The question addressed here is what pressure gives PdS (P4_2/m) a density of 7.1 g/cm³, allowing a deviation of 0.1 g/cm³. It is answered by calculations with PBE in VASP 6.6.1. Runs can be carried out at 0, 3, 6 and 12 GPa and at no other settings.

Starting at 0 GPa, the calculation returns 6.5 g/cm³. The result up to this point is too low. Given that pressure raises the density, the setting 3 GPa is taken next, and it gives 6.7 g/cm³. Moving in the same direction, the search continues at 6 GPa, as the previous step fell short. The result is 6.8 g/cm³. The last two runs, joined by a straight line, point to approximately 15.0 GPa. At 12 GPa, the closest available setting, the value is 7.1 g/cm³. This value meets the target within the tolerance, and the search is therefore complete.